Here we look for a biaxial strain in the (001) plane that brings the maximum zone-centre phonon frequency without LO shift of CdZnS2 (P-4m2) to 294 cm⁻¹. The tolerance is 1 cm⁻¹. The runs use PBEsol in Quantum ESPRESSO. Only a fixed set of settings can be run: -2.4, -1.2, 0, +1.2 and +2.4 %.

The first run, at -2.4 %, gives 318 cm⁻¹.
Since the first setting was at the end of the list and gave a value that is too high, the remaining settings all lie on one side. We take -1.2 %. The result is 312 cm⁻¹.
The linear estimate from the last two runs is about +2.4 %. The nearest setting is +2.4 %. There we get 295 cm⁻¹.
Good, that is within the tolerance. No more runs are needed.